Among 12 crystals that contain antimony, we seek one whose mean nearest-neighbour distance equals 2.7593 Å within 0.0100 Å, evaluating the candidates one after another with PET-MAD-S 1.6 in UPET 0.3.1.

For each candidate, the mean atomic mass is already available, as shown in the following table.

```
candidate            mean atomic mass (u)
LaSc2SbO6 (R32)                      44.7
LaGaPd2Sb (Pma2)                    108.6
In5SbAs2P2 (Imm2)                    90.8
Al2GaIn2Sb3As2 (Pm)                  86.8
ZnSiSbP (R3m)                        61.5
Zn2Ge2SbAsP2 (P1)                    66.8
PtSb (rock salt)                    158.4
In4SbAsP2 (Cm)                       89.7
AlIn5SbAs3P2 (Cm)                    84.1
Sr2Pd4SbAs2P (P4mm)                  90.3
Al4SbAs3 (Pmm2)                      56.8
Ga5Sb3As2 (R3m)                      86.4
```

For crystals that contain antimony, earlier results indicate that the mean nearest-neighbour distance is mostly larger where the mean atomic mass is higher, and the search made use of this.

The search starts with Zn2Ge2SbAsP2, for which the mean nearest-neighbour distance is 2.4000 Å. The result is below the target, so LaGaPd2Sb, with a higher mean atomic mass of 108.6 u, is calculated next and gives 2.6873 Å. The value falls short of the target, so the next candidate has a higher mean atomic mass. This is PtSb, with 158.4 u, and it gives 2.7615 Å. Its value matches the target of 2.7593 Å within the tolerance, so this crystal is the one the search was looking for.